**Target density for HfTi2NbSi8 (Amm2): scan of biaxial strain in the (001) plane**

The density of HfTi2NbSi8 (Amm2) is to reach 5.29 g/cm³ within 0.01 g/cm³. The biaxial strain in the (001) plane needed is found by calculations with PBEsol in SIESTA 5.4.2. Calculations can be run at 0, +1.5, +3 and +4.5 % and at no other settings.

Run 1 at +1.5 %: 5.49 g/cm³.

The value so far is too high. Since stretching a crystal usually lowers its density, the next setting is +4.5 %, which gives 5.29 g/cm³.

That matches 5.29 g/cm³ within tolerance, and the search stops here, after two runs.